### Zr2HfTaMo2 (Imm2): finding the biaxial strain in the (001) plane that gives a target strain normal to the plane

The aim is to find the biaxial strain in the (001) plane at which the strain normal to the plane of Zr2HfTaMo2 (Imm2) reaches -4.071 %, within 0.400 %. Calculations with SevenNet-l3i5 in SevenNet are used to answer this. Only the settings -3, -1.5, +1.5 and +3 % were available for the runs.

We start at -1.5 %, where the calculation yields 1.972 %.

At this point the result is too high. It is known that a crystal that is stretched in a plane usually gets thinner across it. This points the search toward +3 %, where the value is -3.872 %.

This meets the target of -4.071 % within the tolerance, so the search stops after two runs.